Matching a required minimum direct gap within crystals that contain gallium

Among 16 crystals that contain gallium, the aim is to find one whose minimum direct gap equals 2.0 eV to within 0.1 eV. Candidates are calculated one after another with PBE in VASP 6.6.1. Structural relaxation preceded these calculations and was performed with PBEsol.

The following table gives the known mean atomic mass of every candidate.

```
candidate           mean atomic mass (u)
GaCuSe2 (I-42d)                    72.80
Al2GaInP4 (R3m)                    45.30
AlGaIn2O6 (R3)                     42.23
AlGa3Sb4 (Cm)                      90.40
GaInO3 (C2/m)                      46.51
Al2GaInN4 (P4/mmm)                 36.82
LiMg6GaO8 (P4/mmm)                 21.91
MgGa2GeN4 (I-4)                    36.55
Al2GaInO6 (P-3m1)                  33.45
Ga6PN5 (P31m)                      43.28
Al3GaIn2P6 (P-4m2)                 47.18
Al3GaO6 (R-3)                      24.67
ScGaN2 (R3m)                       35.67
ZnGa2Se4 (I-4)                     74.39
Sc2GaIn2N5 (R3m)                   45.93
Al2GaInN4 (I-4)                    36.82
```

For crystals that contain gallium, earlier results indicate that the mean atomic mass and the minimum direct gap mostly move in opposite directions: a higher mean atomic mass tends to accompany a smaller value of minimum direct gap. The choice of candidates follows this. The search starts with Al2GaInP4, whose minimum direct gap comes out as 1.4 eV. Because the result is too low, MgGa2GeN4 is calculated next. Its mean atomic mass of 36.55 u is lower, and it yields 2.0 eV. This is the crystal that was looked for, and the search ends.